Locating a target volume per atom for Pt2SiGe (Pmc2_1) by varying the strain along [010] under uniaxial stress

The question is at which strain along [010] under uniaxial stress the volume per atom of Pt2SiGe (Pmc2_1) reaches 15.84 Å³, to within 0.01 Å³. Calculations with CP2K at the PBEsol level are used to answer it. Calculations are, however, available only at -1.5, -0.75, 0, +0.75 and +1.5 %, so the answer must be drawn from these settings alone.

We begin at -0.75 %, which gives 15.72 Å³. Because stretching a crystal usually gives it more volume, a value that is too low indicates which side of the range to explore. The next run, at 0 %, yields 15.76 Å³. Drawing a straight line through the two most recent results, one expects the target at roughly +1.50 %. At +1.5 %, the nearest available setting, the value is 15.84 Å³. This falls within the tolerance, and the search concludes after three runs.